At which strain along [100] under uniaxial stress does the band gap of Ga2O3 (C2/m) come to 1.98 eV, within 0.01 eV? The question was answered with PBE calculations carried out in GPAW 26.7.0 with local orbitals. The geometries were taken from an earlier relaxation with PBEsol. Runs are available at 0, +1.5, +3 and +4.5 % and at no other settings, which means the setting in question can only be one of these.

At 0 %, the first value obtained is 2.19 eV. With the first run placed at an extreme setting and its result too high, the remaining choices all lay on one side of it. The search therefore continued with +3 %, and the result there was 2.07 eV.

A linear estimate from the last two results places the target near +5.2 %. The closest setting available is +4.5 %, where the value is 1.98 eV. Since the value is within the tolerance, the search ends at this run, having used three runs in total.